Which of 12 crystals with the half-Heusler structure has a maximum zone-centre phonon frequency without LO shift of 224.97 cm⁻¹, within 6.00 cm⁻¹? We calculate the maximum zone-centre phonon frequency without LO shift one candidate at a time with LDA in GPAW. Earlier calculations give the mean nearest-neighbour distance of each candidate. They are listed below.

```
candidate,mean nearest-neighbour distance (Å)
MgCuSb,2.63
LuNiSb,2.64
LiMgBi,2.89
ScRhS,2.52
ScRhSe,2.58
ZrRhAs,2.60
HfAlAu,2.67
AlGaAu,2.59
TiNiSi,2.37
LiPtSi,2.44
MgNiP,2.38
HfPdPb,2.73
```

Among crystals with the half-Heusler structure, mean nearest-neighbour distance and maximum zone-centre phonon frequency without LO shift mostly move in opposite directions: a larger mean nearest-neighbour distance tends to mean a lower maximum zone-centre phonon frequency without LO shift. This guides our choice.

1. First candidate: HfPdPb, with 184.93 cm⁻¹.
2. The value is below the target. We move to a smaller mean nearest-neighbour distance and try LuNiSb (2.64 Å), which gives 203.10 cm⁻¹.
3. From the last two results, a straight line gives about 2.53 Å for the mean nearest-neighbour distance. We take ScRhS (2.52 Å) and get 263.21 cm⁻¹.
4. A line through the last two points suggests a mean nearest-neighbour distance of roughly 2.60 Å. Among those left, ZrRhAs is closest at 2.60 Å and gives 232.85 cm⁻¹.
5. A straight line through the last two results puts the target at a mean nearest-neighbour distance of about 2.62 Å. Of the remaining crystals, MgCuSb comes nearest (2.63 Å). It gives 224.19 cm⁻¹.

That matches 224.97 cm⁻¹. The search ends after five runs.